For HgTe (zinc blende), the share of Hg replaced by Be is varied until the mean nearest-neighbour distance comes to 2.4752 Å within 0.0100 Å, with each run calculated by PET-OMAD-S in UPET. Runs are possible only at the following settings: 0, 25, 75 and 100 %.

The first run, at 25 %, gives 2.5953 Å. Next comes 100 %, because the value is too high and one run alone does not tell which way to go. This gives 2.4314 Å. From the last two runs, a straight line puts the target at about 80 %. Closest to that is 75 %, with a result of 2.5047 Å. The search ends without a setting that meets the tolerance. Results for the neighbouring settings 75 % and 100 % bracket 2.4752 Å, yet both miss it. Closest is 75 %, with 2.5047 Å, and linear interpolation places the target near 85 %.